MgF2 (rutile): adjusting the biaxial strain in the (001) plane to set the minimum optical phonon frequency

The question is at which biaxial strain in the (001) plane the minimum optical phonon frequency of MgF2 (rutile) reaches 106 cm⁻¹, within 2 cm⁻¹. I answered it with PBE calculations in VASP. Calculations can only be done at -2, -1, 0, +1 and +2 %.

A first calculation at -2 % returns 69 cm⁻¹. The opening run was at the limit of the settings and gave too low a value. All other settings are therefore on the same side, and 0 % came next. It returned 91 cm⁻¹.

A straight line through the last two runs reaches the target at about +1.4 %. The nearest available setting is +1 %, which gives 98 cm⁻¹. Linearly, the last two runs point to about +2.1 %. The nearest setting is +2 %, and the calculation there gives 106 cm⁻¹. That meets the target within the tolerance, and the search ends there.

Below is each run in turn, in the same order as in the text above.

| strain (%) | min. optical phonon at Γ (cm⁻¹) |
|---|---|
| -2 | 69 |
| 0 | 91 |
| 1 | 98 |
| 2 | 106 |